## Searching crystals of space group R32 for a target formation energy

Which of 9 crystals of space group R32 has a formation energy of -2.4645 eV/atom, within 0.1000 eV/atom? Candidates are calculated one at a time with PBE using Quantum ESPRESSO.

Earlier calculations give the mean nearest-neighbour distance for every candidate. They are listed here.

| candidate | mean nearest-neighbour distance (Å) |
|---|---|
| TiCrO3 | 1.991 |
| HfCdO3 | 2.129 |
| Ru11Mo | 2.653 |
| BaSc2TiO6 | 1.988 |
| Mg5Au | 3.036 |
| BaSc2ZrO6 | 2.071 |
| NaLiNb2S6 | 2.470 |
| BaSc2HfO6 | 2.071 |
| AlBiO3 | 2.038 |

Candidates are chosen with one trend in mind. In earlier results for crystals of space group R32, those with a larger mean nearest-neighbour distance mostly show a higher formation energy.

The search starts with BaSc2HfO6. The result is -3.1742 eV/atom.

The value is too low. The next crystal, HfCdO3, has a larger mean nearest-neighbour distance of 2.129 Å. The result is -2.4792 eV/atom.

This crystal reaches -2.4645 eV/atom within the tolerance. The search stops here.